A target minimum direct gap among crystals of four elements

The candidates are 13 crystals of four elements. The goal is a minimum direct gap of 3.20 eV, within 0.10 eV. Each candidate is calculated separately with LAK in VASP. The structures used here come from a prior relaxation with PBE.

The search uses the known mean atomic mass of each candidate, given below.

| candidate | mean atomic mass (u) |
|---|---|
| RbNaTa2O6 (P4/mmm) | 56.64 |
| BaTi2PbO6 (Pmm2) | 53.63 |
| Al5SbAs3P (R3m) | 51.24 |
| Sr2ZrTiO6 (P4/mmm) | 41.03 |
| ZrSi4GeN8 (R3m) | 27.73 |
| LuAlBi2O6 (P4/mmm) | 71.59 |
| SnPb2SeS2 (P3m1) | 112.70 |
| Li2GePbS4 (C2/m) | 52.74 |
| Zr2HfSnO8 (P-4m2) | 50.64 |
| K2NaScF6 (P4/mmm) | 26.01 |
| ScGa2B3N6 (P3m1) | 25.07 |
| NaBiTeSe (R3m) | 109.64 |
| TaPb2BiS6 (C2/m) | 99.67 |

Earlier results cover crystals of four elements. They show that a higher mean atomic mass mostly comes with a smaller minimum direct gap. The workflow uses this to pick candidates. The first calculation is for SnPb2SeS2. The minimum direct gap is 0.69 eV. The value is too low. RbNaTa2O6 is calculated next, because its mean atomic mass of 56.64 u is lower. The result is 2.94 eV. Fitting a straight line to the last two results gives a mean atomic mass of about 50.16 u. Of the candidates left, Zr2HfSnO8 is closest, with 50.64 u. It yields 3.28 eV. Its result matches the target of 3.20 eV within the tolerance. This crystal is the one sought.